### Setting the uniaxial stress of WSi2 (P6_222) by strain along [1-100] under uniaxial stress

For WSi2 (P6_222), the strain along [1-100] under uniaxial stress is varied until the uniaxial stress lies within 0.600 GPa of 5.919 GPa. The uniaxial stress at each setting is calculated with PET-MAD-S 1.6 in UPET. Runs are available only at -1.6, -0.8, +0.8 and +1.6 %.

A first calculation at -0.8 % yields -3.166 GPa.

The last result is too low. Given that more stretching needs more tensile stress, the search continues with +1.6 %. The result there is 5.792 GPa. The search ends at +1.6 %, where the value of 5.792 GPa is within tolerance.